### Picking one of the crystals that contain arsenic by its band gap

Out of 12 crystals that contain arsenic, I wanted one whose band gap came to 0.922 eV within 0.100 eV. I ran r2SCAN0 calculations in VASP, one candidate after another. The structures were not relaxed in these runs, as that had already been done with PBE. I already had the mean atomic mass for all candidates:

| candidate | mean atomic mass (u) |
|---|---|
| VBi2AsO8 (I-4) | 56 |
| In4AsP3 (Amm2) | 78 |
| Si3As4 (P-43m) | 55 |
| GaIn2As3 (I-4m2) | 87 |
| Ga3As2P (I-4m2) | 65 |
| GaInAs2 (P3m1) | 84 |
| RbZn2AsS (I-4m2) | 65 |
| RuAs2 (Pnnm) | 84 |
| Ga2AsP (P-4m2) | 61 |
| GaInAs2 (R3m) | 84 |
| Li3GaMo2As2O14 (P-1) | 30 |
| GaAlAs2 (R3m) | 62 |

Earlier results for crystals that contain arsenic showed that those with a higher mean atomic mass mostly had a smaller band gap, so I used that to guide the choice.

The first candidate was Ga3As2P, and its band gap came out as 2.290 eV.

That was too high, so I took a crystal with a higher mean atomic mass next: GaInAs2 (P3m1), with a mean atomic mass of 84 u. It gave 0.976 eV.

That was within the tolerance of the target, so this crystal was the one I was looking for.